I look for a defect formation energy of 1.0 eV, within 0.1 eV, among 12 boron interstitials. Each candidate is calculated separately with PBE in VASP. I start from the maximum shifts of a host atom calculated earlier for each candidate.

| candidate | crystal structure | defect | max. shift of a host atom (Å) |
|---|---|---|---|
| Hf4Al2CN | P-3m1 | B interstitial, cell of 33 atoms | 0.274 |
| Zr2Co21B6 | Fm-3m | B interstitial, cell of 30 atoms | 0.054 |
| Al3Pd2 | P-3m1 | B interstitial, cell of 31 atoms | 0.293 |
| AlBN2 | Cm | B interstitial, cell of 33 atoms | 1.288 |
| Nb3CN2 | P-6m2 | B interstitial, cell of 25 atoms | 0.065 |
| Al4CuIr | I422 | B interstitial, cell of 25 atoms | 0.439 |
| Ru2B3 | P6_3/mmc | B interstitial, cell of 41 atoms | 0.059 |
| Nb | bcc | B interstitial, cell of 33 atoms | 0.466 |
| PdPtSi2 | Pmc2_1 | B interstitial, cell of 33 atoms | 1.000 |
| Na5CoSO2 | P4/mmm | B interstitial, cell of 37 atoms | 1.537 |
| Al4In | I4/mmm | B interstitial, cell of 26 atoms | 0.248 |
| TaNbN | P31m | B interstitial, cell of 28 atoms | 0.111 |

Previous results for boron interstitials link maximum shift of a host atom and defect formation energy. Those with a larger maximum shift of a host atom mostly have a higher defect formation energy, and I choose on that basis.

1. I begin with the B interstitial in TaNbN and get a defect formation energy of 0.8 eV.
2. Too low a result was obtained, and the next candidate, the B interstitial in Al4In, was picked for its larger maximum shift of a host atom of 0.248 Å. Its result is 1.0 eV.

This is the crystal I was looking for.